Here it is shown how the strain along [010] under uniaxial stress can be found at which the transverse strain of SiGe2SnO8 (Cmmm) equals 0.120 % to within 0.020 %. Each run is a calculation with MACE-MPA-0 in MACE. It should be kept in mind that runs are possible at -1.6, -0.8, +0.8 and +1.6 % and at no other settings.

To begin with, a calculation is made at +1.6 %. It gives -0.131 %. So far the result is too low. It is known that a crystal that is stretched in one direction usually shrinks across it. Accordingly, +0.8 % is tried next, and -0.070 % is obtained. A linear estimate from the last two runs puts the target at about -1.69 %. Since the nearest setting that can be used is -1.6 %, the next run is made there. It gives 0.174 %. By a linear estimate through the last two points, about -1.07 % would be needed. The run is therefore made at -0.8 %, the nearest available setting, and gives 0.083 %. Settings -1.6 % and -0.8 % are neighbours, and their results enclose the target, 0.120 %. Neither of them is close enough, so the search ends without a match. The best result, 0.083 %, is given by -0.8 %. By linear interpolation, the target would be reached at about -1.13 %.